Calculations with PBE in GPAW are carried out on 9 films that contain caesium, one at a time, to find one with an ionisation energy of 6.531 eV, within 0.200 eV. The following table gives the band gap of each candidate, taken from previous calculations.

```json
[
  {"candidate": "Cs3RbNa2Au6Se6(010)", "crystal structure": "–", "film": "11 Å, Na at the surface", "band gap (eV)": 1.43},
  {"candidate": "CsK2I3(110)", "crystal structure": "–", "film": "10 Å, K at the surface", "band gap (eV)": 2.87},
  {"candidate": "Cs2PdC2(11-20)", "crystal structure": "P-3m1", "film": "5.8 Å", "band gap (eV)": 0.81},
  {"candidate": "CsRbI2(11-20)", "crystal structure": "R-3m", "film": "13.5 Å", "band gap (eV)": 3.37},
  {"candidate": "Cs2TlFeF6(110)", "crystal structure": "Fm-3m", "film": "6.6 Å", "band gap (eV)": 1.57},
  {"candidate": "CsKSnCl6(110)", "crystal structure": "F-43m", "film": "11.1 Å", "band gap (eV)": 2.68},
  {"candidate": "Cs2CuAgO2(010)", "crystal structure": "C2/m", "film": "8.9 Å", "band gap (eV)": 0.86},
  {"candidate": "Cs2KScCl6(110)", "crystal structure": "Fm-3m", "film": "11.7 Å", "band gap (eV)": 3.70},
  {"candidate": "CsNaF2(11-20)", "crystal structure": "R-3m", "film": "9.5 Å", "band gap (eV)": 4.45}
]
```

Previous calculations on films that contain caesium show a tendency for the ionisation energy to be higher when the band gap is larger. This tendency informs the choice of the next candidate. The search begins with Cs3RbNa2Au6Se6(010). Its ionisation energy is calculated to be 4.257 eV. This is too low, so a crystal with a larger band gap is chosen next: CsK2I3(110), with a band gap of 2.87 eV. It gives 5.203 eV. Being below the target, this result points to a crystal with a larger band gap. Cs2KScCl6(110), whose band gap is 3.70 eV, gives 6.597 eV. This crystal meets the criterion, and no further candidates need to be examined.